## Search over biaxial strain in the (110) plane for a specified density of Sr3Fe2O6 (I4/mmm)

At what biaxial strain in the (110) plane does Sr3Fe2O6 (I4/mmm) have a density of 5.14 g/cm³, within 0.02 g/cm³? This is determined by calculation, using PET-OMat-S in UPET 0.3.1. For this study, calculations are possible at -2.4, -1.2, 0, +1.2 and +2.4 % and at no other setting.

A first calculation at 0 % yields 4.95 g/cm³.

The value so far is too low. Since stretching a crystal usually lowers its density, the next setting is -2.4 %, on the side this indicates. It gives 5.13 g/cm³.

That lies within tolerance, and no further runs are needed.